Finding the biaxial strain in the (100) plane that sets the strain normal to the plane of TlMo2BiO6 (Pmm2)

Which biaxial strain in the (100) plane gives TlMo2BiO6 (Pmm2) a strain normal to the plane of 2.00 %, within 0.30 %? Runs with rev-vdW-DF2 in VASP are used to find it. Runs are available only at -3, -1.5, +1.5 and +3 %.

Run one is at +3 % and gives -2.51 %. So far the result is too low. Because a crystal that is stretched in a plane usually gets thinner across it, the search moved to +1.5 %. That run gave -1.28 %.

From a straight line through the last two runs, the target lies at about -2.5 %. At -3 %, the nearest setting, the result is 2.58 %. The runs at -3 % and +1.5 % lie on either side of the target. The next setting, -1.5 %, lies between them. The result is 1.28 %. The search ends without a match. The target of 2.00 % falls between the results for -3 % and -1.5 %. These are adjacent settings. Neither is within the tolerance. -3 % comes closest, at 2.58 %. Interpolating linearly gives about -2.3 %.